We search 14 niobium-doped crystals that contain oxygen for a change in volume per atom of 0.555 %. The tolerance is 0.060 %. Candidates are calculated one after the other with PET-OMAD-S in UPET 0.3.1.

The distance to the site's neighbours of the candidates, from earlier calculations, is listed below.

<table>
<tr><th>candidate</th><th>crystal structure</th><th>defect</th><th>mean distance to neighbours (Å)</th></tr>
<tr><td>ReMoO6</td><td>P4mm</td><td>Nb-doped, cell of 32 atoms</td><td>1.9591</td></tr>
<tr><td>Ta2O5</td><td>Cmmm</td><td>Nb-doped, cell of 28 atoms</td><td>1.9951</td></tr>
<tr><td>Li2IrReO6</td><td>R3</td><td>Nb-doped, cell of 40 atoms</td><td>1.9672</td></tr>
<tr><td>TiO2</td><td>P4_2/mnm</td><td>Nb-doped, cell of 24 atoms</td><td>1.9837</td></tr>
<tr><td>WO3</td><td>P4/nmm</td><td>Nb-doped, −1% biaxial strain in the (001) plane, cell of 32 atoms</td><td>1.9131</td></tr>
<tr><td>ReW2O9</td><td>Cmmm</td><td>Nb-doped, cell of 24 atoms</td><td>1.9732</td></tr>
<tr><td>Ba2TaSnO6</td><td>P4/mmm</td><td>Nb-doped, cell of 40 atoms</td><td>2.0579</td></tr>
<tr><td>Li2HfMoO6</td><td>R3</td><td>Nb-doped, cell of 40 atoms</td><td>1.9859</td></tr>
<tr><td>HfWO5</td><td>Pmma</td><td>Nb-doped, cell of 28 atoms</td><td>1.9616</td></tr>
<tr><td>Ba2MgWO6</td><td>Fm-3m</td><td>Nb-doped, cell of 40 atoms</td><td>1.9921</td></tr>
<tr><td>IrWO5</td><td>Amm2</td><td>Nb-doped, cell of 28 atoms</td><td>1.9812</td></tr>
<tr><td>WMoO6</td><td>P4cc</td><td>Nb-doped, cell of 32 atoms</td><td>1.9236</td></tr>
<tr><td>WTeO6</td><td>R-3</td><td>Nb-doped, +1% biaxial strain in the (0001) plane, cell of 32 atoms</td><td>1.9595</td></tr>
<tr><td>Ta2O2F3</td><td>C2/c</td><td>Nb-doped, cell of 28 atoms</td><td>2.0905</td></tr>
</table>

The choice follows a trend from earlier results for niobium-doped crystals that contain oxygen: where the distance to the site's neighbours is larger, the change in volume per atom is mostly smaller.

1. The search begins with Nb-doped WTeO6, which gives 0.740 %.
2. Too high, so a crystal with a larger distance to the site's neighbours is tried: Nb-doped ReW2O9, at 1.9732 Å, which gives 0.764 %.
3. The result for Nb-doped ReW2O9 moved away from the target, against the rule of thumb. So distance to the site's neighbours is not all that counts. The search goes on. Since the value is too high, we try Nb-doped Li2HfMoO6. Its distance to the site's neighbours of 1.9859 Å is larger. The result is 1.155 %.
4. For Nb-doped Li2HfMoO6, the value went the wrong way. The distance to the site's neighbours alone does not decide the result. We continue. Since the value is too high, we try Nb-doped Ba2TaSnO6. Its distance to the site's neighbours of 2.0579 Å is larger. The result is -0.416 %.
5. Linear estimate: a distance to the site's neighbours of about 2.0134 Å. Nearest remaining candidate: Nb-doped Ta2O5, at 1.9951 Å. Result: 0.007 %.
6. Since this is too low, a crystal with a smaller distance to the site's neighbours is taken next: Nb-doped Ba2MgWO6, with a distance to the site's neighbours of 1.9921 Å, which gives 0.498 %.

This is the crystal sought. In total, six runs were made.